## Searching crystals that contain germanium for a wanted basal-plane lattice thermal conductivity at 300 K

We search 10 crystals that contain germanium for one with a basal-plane lattice thermal conductivity at 300 K of 152 W/(m K), allowing 6 W/(m K) either way. Each candidate is calculated on its own, with PBEsol in Quantum ESPRESSO.

Each candidate's transverse speed of sound is known from earlier calculations, as shown in this table:

```
candidate  structure  transverse speed of sound (km/s)
CdGeN2          R-3m                             3.200
ZrGeC2          P3m1                             3.120
GeSiC2           R3m                             5.755
ZnGeN2         I-42d                             4.000
ZnGeN2          R-3m                             3.739
LiGeBSe4         I-4                             1.990
CaLi2GeO4      I-42m                             3.587
GeO2        I4_1/amd                             4.039
CaGeO3          R-3c                             2.993
MgGeN2         I-42d                             4.231
```

For crystals that contain germanium, a higher transverse speed of sound mostly goes with a higher basal-plane lattice thermal conductivity at 300 K, as earlier results show. That helps us decide which candidate to try.

1. Our first candidate, GeO2, gives 32 W/(m K).
2. The value is below the target. We move to a higher transverse speed of sound and pick GeSiC2, with 5.755 km/s, which gives 213 W/(m K).
3. Too high. So we look for a lower transverse speed of sound and choose MgGeN2, at 4.231 km/s. Its result is 58 W/(m K).

This search ends without finding the crystal we wanted. According to the results so far and the rule we used to choose candidates, its transverse speed of sound should lie between 4.231 km/s and 5.755 km/s. None of the untried candidates has a transverse speed of sound in that range. Over all three runs, the closest result was the one for GeSiC2, at 213 W/(m K).